Our question: at what pressure does the lattice parameter a of La2MoN2O2 (P-6m2) reach 3.53 Å, within 0.01 Å? We answer it with PBE calculations in the unnamed code. Runs are possible at 0, 2.5, 5 and 10 GPa, and at no other setting.

The first run is at 2.5 GPa. It gives 3.50 Å.

So far the value is too low. Since pressure usually shortens the lattice parameters, the search moves to 0 GPa. That run gives 3.52 Å. That is within the tolerance, so the search ends.